Matching a target effective hole mass across crystals that contain germanium

Which of 9 crystals that contain germanium reaches an effective hole mass of 0.712 mₑ, within 0.080 mₑ? We answer this with PBE in GPAW 26.7.0, calculating one candidate at a time. A prior relaxation with rev-vdW-DF2 provides the crystal structures for these calculations.

The following table lists the minimum direct gap for each candidate, taken from earlier calculations.

| candidate | minimum direct gap (eV) |
|---|---|
| ZnGeO2 (Cmc2_1) | 2.054 |
| YGe2SbTe5 (P3m1) | 0.553 |
| GeF2 (P2_12_12_1) | 4.375 |
| Ge2O3 (Cmcm) | 2.365 |
| Sc4GeTe7 (P-3m1) | 1.018 |
| ScGe2SbSe5 (P3m1) | 0.658 |
| SrGeS2 (Pmc2_1) | 0.983 |
| ScGe2SbS5 (P3m1) | 0.834 |
| Ge3SnCl8 (P-6m2) | 2.279 |

The search draws on a trend from earlier results: crystals that contain germanium with a larger minimum direct gap mostly have a larger effective hole mass.

We start with Sc4GeTe7, whose effective hole mass comes out as 0.346 mₑ.

To raise the value, the next candidate is ZnGeO2, with a larger minimum direct gap of 2.054 eV. It gives 0.711 mₑ.

That matches the target of 0.712 mₑ within the tolerance, and the search ends after two runs.